The strain along [010] under uniaxial stress is adjusted until the maximum zone-centre phonon frequency without LO shift of TaPO4 (Cmmm) lies within 2 cm⁻¹ of 767 cm⁻¹. Each run uses PET-OMAD-S as implemented in UPET 0.3.1. Runs could be carried out at 0, +1, +2 and +3 % and at no other setting.

At +3 %, the result is 728 cm⁻¹.
The first run was made at an extreme setting. Its result was too low. This left only the settings on one side as candidates. The next choice was +1 %, which gave 756 cm⁻¹.
A linear estimate puts the target at roughly +0.2 %. The nearest setting, 0 %, gives 767 cm⁻¹.
The run at 0 % gives 767 cm⁻¹, which meets the target. In total, three runs were needed.